## Looking among crystals that contain strontium for one with a given minimum direct gap

Among 11 crystals that contain strontium, I looked for one with a minimum direct gap of 3.297 eV (within 0.300 eV), calculating the candidates one after another with r2SCAN+D3(BJ) in GPAW. The crystal structures were relaxed beforehand with PBEsol.

Below are the candidates together with their mean atomic mass, which is known already.

```
candidate   structure  mean atomic mass (u)
SrMg2Bi2        P-3m1                 110.8
SrCdF4           R-3m                  46.0
SrCd2As2        P-3m1                  92.5
SrMgSe2          R-3m                  67.5
BaSrGa4Te8         C2                 108.9
SrMg2As2        P-3m1                  57.2
SrLiGaP2        I-4m2                  45.2
SrMg2Sb2        P-3m1                  76.0
Sr2SnO4        I4/mmm                  51.1
SrLiAlF6         P312                  26.2
SrF2         fluorite                  41.9
```

Among crystals that contain strontium, earlier results indicate that a higher mean atomic mass usually goes with a smaller minimum direct gap. That trend is used to guide the search. The search begins with SrLiAlF6, for which the minimum direct gap is 8.412 eV. As the result lies above the target, the search continues with SrMg2Sb2, where the mean atomic mass is higher at 76.0 u, and obtains 2.106 eV. Drawing a straight line through the two most recent results suggests a mean atomic mass near 66.6 u, so the next candidate is SrMgSe2, with 67.5 u, which yields 3.148 eV. That matches the target of 3.297 eV, and the search ends after three runs.